Search among 11 crystals of space group P-6m2 for an elastic constant C33 of 115.7 GPa within 20.0 GPa, calculating one candidate at a time with MACE-MPA-0 in MACE.

Earlier calculations give the mean nearest-neighbour distance of each candidate:

| candidate | mean nearest-neighbour distance (Å) |
|---|---|
| SiSn | 2.497 |
| InCuSn2 | 2.787 |
| Tl3I2Br | 3.495 |
| TiTa8AlC6 | 2.283 |
| InNi4Ag | 2.500 |
| Al5Ni4Cu | 2.480 |
| WMo2N3 | 2.173 |
| Mn4Bi3As | 2.738 |
| ZrHf5N6 | 2.268 |
| ZnGa2SnO6 | 2.010 |
| Y4P2Se3 | 2.827 |

Among crystals of space group P-6m2, a larger mean nearest-neighbour distance has mostly gone with a lower elastic constant C33 in earlier results. The choice follows this.

Run 1 is Tl3I2Br, with elastic constant C33 at 26.2 GPa. That is too low, so the next candidate has a smaller mean nearest-neighbour distance: InCuSn2, with 2.787 Å. It gives 55.5 GPa. The result is too low, so Mn4Bi3As follows, its mean nearest-neighbour distance smaller at 2.738 Å. Result 75.8 GPa. The value lies below the target, and a candidate with a smaller mean nearest-neighbour distance is taken: SiSn (2.497 Å), which gives 122.6 GPa. This crystal lies within tolerance of the target, and the search is complete.